We search for the biaxial strain in the (010) plane that brings the strain normal to the plane of HfNb3N4 (Pmm2) to -0.84 %, allowing 0.08 %, using PBEsol in VASP 6.6.1. Calculations can be done at -1.5, -0.75, +0.75 and +1.5 % only, which sets the resolution of the answer.

The search begins at +0.75 %, which gives -0.41 %. Setting +1.5 % is tried next and gives -0.81 %. The choice follows from the last result being too high, since a crystal that is stretched in a plane usually gets thinner across it. That meets the target of -0.84 % within the tolerance. The search ends after two runs.